## Finding a crystal with a chosen elastic constant C33 among crystals of three elements

Which of these 16 crystals of three elements has an elastic constant C33 of 554 GPa, to within 30 GPa? To find out, we calculate the elastic constant C33 for one candidate at a time, using HSE06 in the unnamed plane-wave code. Here are the candidates together with their volumes per atom, taken from earlier calculations.

```
candidate            volume per atom (Å³)
Ta2Al3Pt (P6_3/mmc)                  15.4
Nb2AlN (R-3m)                        14.0
ZrNbC2 (P-3m1)                       11.9
TaV2N3 (R32)                          9.2
AlGa2Co2 (P-3m1)                     13.2
Al3Ni2Ru (P4/mmm)                    12.3
NbVMo2 (P4/mmm)                      15.3
NbRuMo2 (P4/mmm)                     15.4
CuBiO2 (R-3m)                        17.2
In4CoPd (P4/mmm)                     20.6
NbZnAu6 (P4/mmm)                     17.4
Y3Zn2Ag (P4/mmm)                     23.4
Ti7TaC4 (R3m)                        13.3
Ti2Co3Ir3 (R-3m)                     12.8
Ti2N2O (I4/mmm)                      13.9
TaNb2N3 (R32)                        10.7
```

When we choose among the candidates, a pattern from earlier results helps. In crystals of three elements, those with a larger volume per atom mostly have a lower elastic constant C33.

1. First we take NbVMo2, for which the elastic constant C33 is 403 GPa.
2. Too low, so next comes AlGa2Co2 with a smaller volume per atom of 13.2 Å³, giving 339 GPa.
3. The result for AlGa2Co2 does not follow the rule of thumb and moves away from the target. So we should not rely on the volume per atom alone. The search continues. Since the value is too low, a crystal with a smaller volume per atom is chosen next. This is TaV2N3, with 9.2 Å³, and it gives 980 GPa.
4. If we draw a straight line through the last two results, it reaches the target at a volume per atom of roughly 11.9 Å³. The closest remaining candidate is ZrNbC2 (11.9 Å³), which gives 541 GPa.

This matches the target of 554 GPa, so this crystal is the one we were looking for. The search took four runs.